# Biaxial strain in the (0001) plane as a means of setting the volume per atom of Mg3Pb5SeS7 (R3m)

The aim is to determine the biaxial strain in the (0001) plane for which Mg3Pb5SeS7 (R3m) attains a volume per atom of 23.771 Å³, within a tolerance of 0.030 Å³. The calculations are carried out in UPET 0.3.1 with PET-MAD-S 1.6. Calculations are available only at the following settings: -0.8, 0, +0.8 and +1.6 %.

The first run, at 0 %, gives 23.533 Å³. So far the result is too low. It is known that stretching a crystal usually gives it more volume. The search therefore moves to +1.6 %, which yields 23.973 Å³.

From the last two runs, a linear estimate puts the target at about +0.87 %. Of the settings available, +0.8 % lies closest, and there the result is 23.754 Å³. This is close enough to the target of 23.771 Å³ to satisfy the tolerance. The search therefore ends, having required three runs.